The task is to find the biaxial strain in the (001) plane at which the density of SnS2 (Fd-3m) reaches 4.106 g/cm³, within 0.005 g/cm³. We answer this with PET-OMat-S calculations in UPET. Runs can only be done at the following settings: 0, +0.75, +1.5 and +2.25 %.

Starting at 0 %, we obtain 4.176 g/cm³. It helps to remember that stretching a crystal usually lowers its density. Our value is too high, so +1.5 % is the next setting on the right side, and it gives 4.106 g/cm³. This is within the tolerance of the target, so the search stops here.